At which biaxial strain in the (001) plane does the strain normal to the plane of ZrTiNbN3 (I4mm) reach 0.549 %, within 0.060 %? This is determined by calculations with PET-OMat-S in UPET 0.3.1. No settings other than -1, -0.5, +0.5 and +1 % were considered in the calculations.

At -0.5 %, the first run yields 0.278 %.

The next run used -1 %, which gave 0.583 %. This setting was chosen on the side indicated by physics, since a crystal that is stretched in a plane usually gets thinner across it and the preceding value was too low.

This value lies within the tolerance, so the search was concluded after two runs.

From an interpolation between the runs, exactly 0.549 % is expected at about -0.944 %.